The question: which of 14 crystals that contain tungsten has an elastic constant C33 of 290.13 GPa, within 20.00 GPa? The elastic constant C33 is calculated with PET-OMat-S in UPET 0.3.1, one candidate at a time.

The following table lists the volume per atom of the candidates. All values come from earlier calculations.

| candidate | structure | volume per atom (Å³) |
|---|---|---|
| Ti2NiW | P4/mmm | 14.874 |
| TaW2MoCN3 | P3m1 | 10.520 |
| Al10NiW | P312 | 15.299 |
| CrW3Mo2N6 | R3 | 9.839 |
| TaWMoP3 | R3 | 15.011 |
| Al5CuWMo | P4/mmm | 14.779 |
| Ta2WC3 | I4/mmm | 10.977 |
| W5Ge3 | P6_3/mcm | 15.647 |
| NbCrW2As2 | P4mm | 15.840 |
| PtW2Ge5 | P4/mmm | 16.381 |
| AlRu3W3Si2 | P-62m | 14.447 |
| TiVWC2 | R3m | 11.224 |
| AlWN2 | P3m1 | 11.230 |
| HfTi2W3N6 | P3m1 | 10.337 |

Earlier results for crystals that contain tungsten show a trend. Those with a larger volume per atom mostly have a lower elastic constant C33. We use this to guide the choice.

We start with NbCrW2As2. The result is 251.59 GPa.

Too low. The next choice is Al10NiW, whose volume per atom is smaller, at 15.299 Å³. Its result is 208.75 GPa.

Al10NiW did not behave as the rule of thumb predicts. Its result is further from the target. The volume per atom is only part of the picture. We are below the target. We pick a crystal with a smaller volume per atom. That is Al5CuWMo, with 14.779 Å³, and it gives 265.16 GPa.

Linear estimate from the last two results: volume per atom about 14.549 Å³. Closest remaining candidate AlRu3W3Si2 (14.447 Å³) gives 292.03 GPa.

The target was 290.13 GPa. This crystal meets it, so the search stops here.